This search looks for the biaxial strain in the (0001) plane giving AlWN2 (P3m1) a volume per atom of 10.887 Å³, with a tolerance of 0.030 Å³. Each run is an r2SCAN calculation in VASP 6.6.1. Worth bearing in mind that runs are limited to -1.2, 0, +1.2 and +2.4 %.

Starting at 0 %, the result is 11.091 Å³.

Because stretching a crystal usually gives it more volume, and the current value is too high, -1.2 % is the setting to try next. It gives 10.894 Å³.

That is near enough to 10.887 Å³. Search finished after two runs.